Goal: a mean nearest-neighbour distance of 3.1153 Å (tolerance 0.0020 Å) for La2Te2S (R-3m), by adjusting the biaxial strain in the (0001) plane. Method: rev-vdW-DF2 in VASP. Only the settings -3, -1.5, 0, +1.5 and +3 % are open to me for calculations.

At 0 %, the first result was 3.0961 Å.

The last value was too low. Because stretching a crystal usually moves its atoms apart, I chose +1.5 % for the next run, and it gave 3.1051 Å.

From a straight line through the last two runs I expected the target near +3.2 %. The run at +3 %, the nearest setting, gave 3.1139 Å.

The result lies within the tolerance of the target, so no further runs are needed.